## Searching among crystals that contain silicon for a given formation energy

Among 14 crystals that contain silicon, we look for one whose formation energy is −1.99 eV/atom, to within 0.08 eV/atom. Each candidate is calculated in turn with WC, using SIESTA. We begin from the mean nearest-neighbour distance of the candidates, available from earlier calculations and listed below.

<table>
<tr><th>candidate</th><th>mean nearest-neighbour distance (Å)</th></tr>
<tr><td>LaOs3Si2 (P6/mmm)</td><td>2.59</td></tr>
<tr><td>SiSn3O8 (C2/m)</td><td>1.92</td></tr>
<tr><td>SiGe2Sn (Cm)</td><td>2.47</td></tr>
<tr><td>TiTaSi4 (P2_1/m)</td><td>2.51</td></tr>
<tr><td>InSi (I-4m2)</td><td>2.78</td></tr>
<tr><td>Co2Pt2Si3Ge (Pm)</td><td>2.31</td></tr>
<tr><td>Si2GeO6 (C222)</td><td>1.64</td></tr>
<tr><td>HfBeSi (P6_3/mmc)</td><td>2.34</td></tr>
<tr><td>TiPt4Si3 (Pm)</td><td>2.44</td></tr>
<tr><td>SiC (R3m)</td><td>1.90</td></tr>
<tr><td>Si9Sn (R3m)</td><td>2.38</td></tr>
<tr><td>SiGe2SnO8 (Imm2)</td><td>1.86</td></tr>
<tr><td>SiGe3O8 (C2/m)</td><td>1.84</td></tr>
<tr><td>Zn2SiSnAs4 (I-4)</td><td>2.44</td></tr>
</table>

Within crystals that contain silicon, earlier results show a larger mean nearest-neighbour distance mostly paired with a higher formation energy, and this is what guides the choice here.

The search starts with TiPt4Si3. Its formation energy is −0.69 eV/atom.

This is too high, so the next candidate should have a smaller mean nearest-neighbour distance: SiSn3O8, with a mean nearest-neighbour distance of 1.92 Å. It gives −1.92 eV/atom.

The calculation for SiSn3O8 gives −1.92 eV/atom, which meets the target. In all, two runs were needed.